We calculate the density of 14 crystals of space group P-1 that contain oxygen with PBE in VASP, one candidate at a time, until one comes within 0.20 g/cm³ of 5.27 g/cm³.

For every candidate the mean atomic mass is known in advance, as shown here.

| candidate | mean atomic mass (u) |
|---|---|
| Ta2NbMoO8 | 57 |
| Bi3PO7 | 70 |
| Al2SnO5 | 32 |
| Li3GaMo2As2O14 | 30 |
| Ba2NaCu2AgO4 | 60 |
| V2HgP4O14 | 31 |
| CaAl2Ga2O7 | 29 |
| Li8WSnO8 | 27 |
| Y5Al3O12 | 36 |
| HfSi2SnO8 | 40 |
| Li3AlMo2As2O14 | 28 |
| Hf2TiNbO8 | 52 |
| Li2CuW2O8 | 44 |
| Li3InMo2As2O14 | 32 |

For crystals of space group P-1 that contain oxygen, earlier calculations suggest that mean atomic mass and density tend to rise together. The choice of the next candidate follows this trend.

We start with V2HgP4O14, which gives 3.97 g/cm³. Below target. Going to a higher mean atomic mass, we calculate Li2CuW2O8 (44 u) and get 6.50 g/cm³. We need to come down, so we try Al2SnO5, whose mean atomic mass of 32 u is lower. The calculation gives 4.78 g/cm³. Going by a straight line through the last two points, the target should sit at a mean atomic mass of about 35 u. The best match still available is Y5Al3O12, with 36 u. Its result is 5.19 g/cm³. The result lies within the tolerance, which makes this crystal the answer.